Which biaxial strain in the (001) plane gives Rh (fcc) a c-axis Drude plasma energy of 10.34 eV within 0.02 eV? Runs with PBEsol in the unnamed code answer this. Of all settings, only -1.5, -0.75, +0.75 and +1.5 % can be used for runs.

Starting at +0.75 %, the result is 10.18 eV.

Too low. One run does not show which way to go, so a second run at −0.75 %: 10.35 eV.

The search is complete after two runs, as this result lies within tolerance.

Interpolating between runs gives about −0.662 % for exactly 10.34 eV.